Reaching a target mean nearest-neighbour distance in CaTi2PbO6 (P4/mmm) by adjusting the pressure

Which pressure gives CaTi2PbO6 (P4/mmm) a mean nearest-neighbour distance of 2.0925 Å, within 0.0010 Å? Calculations with PBE, carried out in VASP 6.6.1, settle this. Runs can be carried out at 0, 2, 4 and 8 GPa, and at no other setting.

At 0 GPa, the first calculation gives 2.1222 Å.

Because pressure usually brings the atoms closer together, the search can respond to a value that is too high in a definite way. It continues with 2 GPa. That run gives 2.1143 Å.

A linear estimate from the last two results points to about 7.5 GPa. The closest setting that can be used is 8 GPa. It yields 2.0928 Å.

This lies within the tolerance of the target, and the search ends.